**Search among crystals that contain cobalt for a target formation energy**

The aim is to find, among 15 crystals that contain cobalt, a crystal whose formation energy is -1.0736 eV/atom within 0.0600 eV/atom. Each candidate is calculated in turn with r2SCAN in VASP. We list the mean nearest-neighbour distance of the candidates in the table below. The values are taken from earlier calculations.

| candidate | mean nearest-neighbour distance (Å) |
|---|---|
| Co2GeO4 (spinel) | 1.864 |
| AlCoNO (Pmc2_1) | 1.860 |
| ZrCo6Si6 (P6/mmm) | 2.350 |
| CoNiPtSi3 (Pmm2) | 2.320 |
| MnCoPd6 (P4/mmm) | 2.726 |
| CoPt (CsCl type) | 2.620 |
| TaNbCo6 (Fm-3m) | 2.547 |
| AlCoRu (half-Heusler) | 2.475 |
| Y2Ga8Co (P4/mmm) | 2.733 |
| Co2NiPtGe8 (C2/m) | 2.430 |
| TiCo6Si2Ge4 (P-6m2) | 2.379 |
| CoCuRhIr (P3m1) | 2.578 |
| TaNbCo3Ru3 (P-4m2) | 2.625 |
| Co4CuPt3O8 (R-3m) | 1.916 |
| FeCo2Si6 (P-3m1) | 2.300 |

Earlier results are available for crystals that contain cobalt. They show that the formation energy mostly rises with the mean nearest-neighbour distance, so a larger mean nearest-neighbour distance points to a higher formation energy. This guides the selection. For AlCoNO, the first candidate, the formation energy is -1.4624 eV/atom. The value lies below the target. The next choice is Co4CuPt3O8, with a larger mean nearest-neighbour distance of 1.916 Å. It gives -1.0965 eV/atom. This value is within the tolerance. The search ends with this crystal, after two runs.